## Tuning the mean nearest-neighbour distance of Zr3HfO8 (P-4m2) through the biaxial strain in the (001) plane

We seek the biaxial strain in the (001) plane at which Zr3HfO8 (P-4m2) attains a mean nearest-neighbour distance of 2.071 Å, within 0.001 Å, using rev-vdW-DF2 calculations in VASP. Calculations are, however, available only at -0.8, 0, +0.8 and +1.6 %, so the answer must be drawn from these settings alone.

The first run, at 0 %, gives 2.078 Å.

Because stretching a crystal usually moves its atoms apart, a value that is too high indicates which side of the range to explore. The next run, at −0.8 %, yields 2.071 Å.

The result lies within the tolerance, so no further runs are needed.